Screening of crystals that contain oxygen for transverse speed of sound

Among 11 crystals that contain oxygen, a crystal is sought whose transverse speed of sound equals 3.166 km/s, within 0.020 km/s. Each candidate is calculated in turn with SevenNet-0 in SevenNet. For each candidate, the volume per atom is known from earlier calculations and is given here.

```
candidate    structure  volume per atom (Å³)
Zr3HfO8             P2                12.823
Sr4Hf3NbO12        P-1                13.848
La2NbVO8           I-4                14.193
Lu2Hf2O7         Fd-3m                12.741
YGaO3              R3c                11.727
NbInO4            P2/c                12.637
Al5In3O12           P1                 9.837
Y4ZrHfO10         Amm2                15.962
Mg2Zn3CdO6        P31m                13.019
Li2ScInO4        I-4m2                10.869
Nb3RuO8            R-3                10.896
```

Among crystals that contain oxygen, a larger volume per atom has mostly gone with a lower transverse speed of sound in earlier results. The choice of candidate follows this. The first candidate is La2NbVO8, with a calculated transverse speed of sound of 2.511 km/s. A smaller volume per atom is needed after this low result, and Nb3RuO8, at 10.896 Å³, is calculated next, giving 3.179 km/s. The result matches the target of 3.166 km/s within the tolerance, so this is the crystal that was looked for.